For BiFeO3 (R3c), the pressure was sought at which the mean nearest-neighbour distance equalled 2.0331 Å to within 0.0020 Å. The mean nearest-neighbour distance was calculated with PBE using GPAW. Runs were possible only at the following settings: 0, 5, 10, 15 and 20 GPa.

A first calculation was carried out at 10 GPa and gave 2.0196 Å. The current value was too low, and because pressure usually brings the atoms closer together, the search turned to the side this implied. At 0 GPa the result was 2.0332 Å. As this was within the tolerance, the search stopped at that point. Interpolating between the runs, the setting for precisely 2.0331 Å was estimated at about 0.07 GPa.